Among 13 crystals that contain cadmium, we look for one with an elastic constant C13 of 99.68 GPa, to within 2.00 GPa. Each candidate is calculated in turn, with PET-OMat-S in UPET. Earlier calculations give us the mean nearest-neighbour distance of every candidate, listed below.

```
candidate    structure  mean nearest-neighbour distance (Å)
CdMoSnO6          P312                               2.0061
Zn2CdSe2S        I-4m2                               2.4724
Sr2Cd5Pt5        P-6m2                               2.8839
CdHg4S5           P3m1                               2.5904
Cd8TeSe4S3         R3m                               2.6312
Cd2BiAsSe6        P31m                               2.6717
Cd3CoNi3Ag        P4mm                               2.6100
CdCo2SnO6           R3                               1.9700
MnZn3Cd2O6        P3m1                               2.0419
ZnCd5SeS5         P31m                               2.4955
Cd2SeS            P3m1                               2.6019
CrCd2Pt2Ru         R3m                               2.6564
Mg4Cd4Se3S5        R3m                               2.5357
```

The choice is guided by earlier results for crystals that contain cadmium, in which those with a larger mean nearest-neighbour distance mostly have a lower elastic constant C13. Our first calculation, for Cd3CoNi3Ag, gives 89.46 GPa. That is too low, so next we take a crystal with a smaller mean nearest-neighbour distance: ZnCd5SeS5, whose mean nearest-neighbour distance is 2.4955 Å. It gives 36.27 GPa. For ZnCd5SeS5, the value went the wrong way despite the rule of thumb. Clearly the mean nearest-neighbour distance does not decide everything, and the search continues. Since the result is below the target, we pick CdCo2SnO6, with a smaller mean nearest-neighbour distance of 1.9700 Å. Result: 99.84 GPa. This is the crystal we were looking for, found after three runs.